Using r2SCAN in VASP 6.6.1, we compute the effective electron mass of 16 crystals of space group Cm one by one until a candidate reaches 0.670 mₑ within 0.030 mₑ. A preceding relaxation with PBE provides the crystal structures used here. For each candidate, the band gap is known from earlier calculations, as the following table shows.

| candidate | band gap (eV) |
|---|---|
| Tl3SeS2N | 0.432 |
| Zn3CdO4 | 0.717 |
| Ti4SN4O | 2.031 |
| Lu3GaO6 | 3.542 |
| GaIn3P4 | 0.882 |
| LuAlGaInO6 | 2.790 |
| NaLi2C3N3O3 | 5.134 |
| Al6PN5 | 1.048 |
| Na2LiC3N3O3 | 4.986 |
| Hf2SiGeO8 | 4.983 |
| Y2GaInN4 | 1.210 |
| CdPb4Te2Se3 | 0.899 |
| MgCdSn2O6 | 1.725 |
| HfSi2SnO8 | 3.367 |
| Al2GaIn2Sb5 | 0.538 |
| Al4Ga4P7N | 0.548 |

We select candidates using earlier results for crystals of space group Cm, in which a larger band gap mostly accompanies a larger effective electron mass. We start with LuAlGaInO6 and obtain an effective electron mass of 0.316 mₑ. The value falls short of the target. We therefore choose Na2LiC3N3O3, whose band gap is larger at 4.986 eV, and obtain 0.647 mₑ. The crystal thus meets the target of 0.670 mₑ, and no further candidate is needed.